# Setting the Fermi velocity of HfRh3 (Cu3Au type) by varying the biaxial strain in the (001) plane

At which biaxial strain in the (001) plane does the Fermi velocity of HfRh3 (Cu3Au type) come to 4.37 ×10⁵ m/s, within 0.01 ×10⁵ m/s? This is determined with AM05 in VASP. No settings other than -3.6, -2.4, -1.2 and 0 % were considered in the runs.

A first run at 0 % gives 4.32 ×10⁵ m/s.

The first run was made at the extreme setting and gave a value that is too low, so only settings on one side remain. The next run, at -2.4 %, gives 4.44 ×10⁵ m/s.

A straight line through the last two runs reaches the target at about -1.0 %. The nearest available setting, -1.2 %, gives 4.37 ×10⁵ m/s.

With this, the tolerance is satisfied. In total, three runs were made.